Using PBE in CP2K, we search for the thickness of a film with (010) faces at which the work function of YCoC2 (Amm2) equals 4.164 eV to within 0.009 eV. Here the choice is limited: a run can be performed at 4.5, 6.8, 9 and 11.3 Å, and at no other setting.

Starting at 4.5 Å, we obtain 3.981 eV. A value that is too low at an end of the range tells us which way to go, since settings exist on one side only. The next step is 6.8 Å, and this run gives 4.114 eV. Since the last step helped but did not reach the target, we go further, to 11.3 Å, where the calculation gives 4.170 eV. That falls within the tolerance, so no further runs are needed, and the search is complete after three runs.

To summarise the procedure, the table lists every run described so far, in the sequence in which it was performed.

```json
[
  {"thickness (Å)": 4.5, "work function (eV)": 3.981},
  {"thickness (Å)": 6.8, "work function (eV)": 4.114},
  {"thickness (Å)": 11.3, "work function (eV)": 4.170}
]
```